At which thickness of a film with (110) faces does the minimum direct gap of GaP (zinc blende) reach 2.016 eV within 0.006 eV? Determined by calculations with r2SCAN in GPAW. Structures were relaxed beforehand with PBEsol. Runs are possible only at 5.8, 9.6, 13.5 and 17.3 Å.

Run 1 at 13.5 Å: 2.002 eV. Too low. One run does not show which way to go, so a second run at 5.8 Å: 1.067 eV. Wrong direction. Next 17.3 Å, on the other side: 2.017 eV. That matches 2.016 eV within tolerance, and the search stops here, after three runs.